# The lattice parameter a of NaF (rock salt) as a function of share of F replaced by Cl

Calculations with MACE-MPA-0 in MACE are used to find the share of F replaced by Cl at which the lattice parameter a of NaF (rock salt) comes to 5.3223 Å, to within 0.0500 Å. Calculations are available only at 0, 25, 50, 75 and 100 %.

A first calculation at 100 % yields 5.7135 Å.

A value that is too high at the very edge of the range leaves only one direction open. Accordingly, 50 % is tried next, with a result of 5.3500 Å.

The result meets the target of 5.3223 Å within the tolerance, so the search stops after two runs.